The strain along [1-100] under uniaxial stress at which SiC (R3m) reaches a given volume per atom

We seek the strain along [1-100] under uniaxial stress at which SiC (R3m) has a volume per atom of 10.264 Å³, to within 0.010 Å³, and determine it with PET-OMat-S calculations in UPET. Calculations are available only at the following settings: -3, -2, -1 and 0 %.

At -1 %, the starting point, the result is 10.412 Å³. The value so far is too high. Since stretching a crystal usually gives it more volume, the next setting lies on the side that corrects this, and it is -3 %. It gives 10.268 Å³. This is close enough to the target, and no further run is needed.